We are looking among 14 films that contain aluminium for one with an ionisation energy of 6.946 eV, to within 0.100 eV. Each candidate is calculated separately with PBE0@PBE in GPAW. The crystal structures were relaxed beforehand with PBE, not with the method used for these values. The following table collects the band gap of the candidates from earlier calculations.

```
candidate,crystal structure,film,band gap (eV)
Al3Ga2As5(100),–,"8 Å, As at the surface",2.443
YAlO3(11-20),R-3c,10.6 Å,6.381
AlGaInAs3(010),Imm2,6.2 Å,1.599
AlGa2InP4(010),Cm,7.9 Å,2.731
TaAlO4(001),C2/m,12.4 Å,6.521
GaAlSb2(11-20),R3m,11.0 Å,1.726
AlGa2As3(010),Imm2,18.3 Å,2.274
Al3As2P(11-20),P3m1,6.0 Å,1.682
AlGa5N6(10-10),P31m,9.6 Å,3.868
AlN(110),zinc blende,14.0 Å,4.634
Al2InSb3(11-20),P3m1,4.5 Å,2.576
AlNO4(100),I-4,6.9 Å,5.145
AlBN2(11-20),P3m1,8.6 Å,4.625
GaAlP2(11-20),P3m1,5.8 Å,2.531
```

For films that contain aluminium, earlier results show an ionisation energy that is mostly higher where the band gap is larger. We let this guide which candidate to try.

We begin with AlBN2(11-20) and obtain 6.392 eV.

Since we fell short, we look for a larger band gap. AlNO4(100), at 5.145 eV, gives 8.738 eV.

Fitting a straight line to the last two results gives an estimated band gap of 4.748 eV. AlN(110), at 4.634 eV, is the best match left. It yields 6.967 eV.

That is close enough to 6.946 eV, and this crystal is the one we were after.